This memo reports a search among 11 crystals that contain magnesium for one with a Fermi velocity of 11.098 ×10⁵ m/s, to within 0.400 ×10⁵ m/s. Candidates are calculated one after another with LDA using SIESTA 5.4.2. Known values of the mean nearest-neighbour distance, from earlier calculations, are as follows.

| candidate | structure | mean nearest-neighbour distance (Å) |
|---|---|---|
| MgScAu2 | Heusler | 2.83 |
| LiMgPtSn | F-43m | 2.76 |
| MgRuAs2 | R3m | 2.40 |
| MgCrPBr | Pmm2 | 2.41 |
| MgCd | WC type | 2.96 |
| MgSn | rock salt | 2.94 |
| MgGeSb2 | R3m | 2.66 |
| MgCdAg2 | Heusler | 2.82 |
| Mg2Ni | antifluorite | 2.59 |
| Mg2CdAg | Heusler | 2.87 |
| MgSnSb2 | R3m | 2.77 |

Earlier results for crystals that contain magnesium show that those with a larger mean nearest-neighbour distance mostly have a higher Fermi velocity. This guides the choice of candidates.

Run 1: MgRuAs2, with 3.440 ×10⁵ m/s. Since the result falls short, MgSnSb2 is chosen for its larger mean nearest-neighbour distance of 2.77 Å. Result: 3.618 ×10⁵ m/s. Next, MgCd, picked for its larger mean nearest-neighbour distance of 2.96 Å because the last value was too low. It returns 11.231 ×10⁵ m/s. The crystal meets the requirement, so no further candidates are checked. Total: three runs.